Calculations with PBE, performed in VASP, are used to find the biaxial strain in the (001) plane at which Nb3VO8 (Cmmm) has a volume per atom of 11.556 Å³, allowing a deviation of 0.020 Å³. Calculations are available only at the settings -3, -2, -1 and 0 %.

The search begins at -1 %, where the result is 11.503 Å³.

It is established that stretching a crystal usually gives it more volume. Since the value so far is too low, the search moved to 0 %, where the calculation gave 11.620 Å³. Although the target of 11.556 Å³ lies between the results for -1 % and 0 %, which are adjacent settings, neither result is within the tolerance. Of the two, -1 % comes closest, giving 11.503 Å³. Interpolating linearly between them, the target would be reached at about -0.5 %.